### In-plane stress of Mn2AsP (Pmn2_1) as a function of biaxial strain in the (001) plane

At what biaxial strain in the (001) plane does the in-plane stress of Mn2AsP (Pmn2_1) come to -7.875 GPa, within 0.600 GPa? Calculations with MACE-MPA-0 in MACE answer this. The computed data cover only the settings -3, -1.5, +1.5 and +3 %.

Run one, at +1.5 %, gives 2.916 GPa. With the current value too high, the search moves to -1.5 %, because more stretching needs more tensile stress. This setting gives -3.513 GPa. A straight line through the last two runs reaches the target at about -3.5 %, and the nearest available setting, -3 %, gives -7.683 GPa. The result matches the target of -7.875 GPa within the tolerance, so the search ends after three runs.